Finding the biaxial strain in the (010) plane that gives Mg5ZnO6 (C2/m) a chosen strain normal to the plane

Our question: at what biaxial strain in the (010) plane does the strain normal to the plane of Mg5ZnO6 (C2/m) reach -0.49 %, within 0.06 %? We answer it with PBE calculations in VASP 6.6.1. Runs are possible at -1.5, -0.75, +0.75 and +1.5 %, and at no other setting.

Run one, at +1.5 %, gives -0.67 %. Physics tells us that a crystal that is stretched in a plane usually gets thinner across it. The value is too low, so we step to -0.75 %. The result is 0.37 %.

The runs at -0.75 % and +1.5 % sit on either side of the target. A setting between them is next: +0.75 %. It gives -0.35 %. Here we must stop. The results for +0.75 % and +1.5 % bracket the target of -0.49 %. Yet both miss the tolerance, and there is no setting between them. We report +0.75 % as the closest, with -0.35 %. Linear interpolation puts the target near +1.08 %.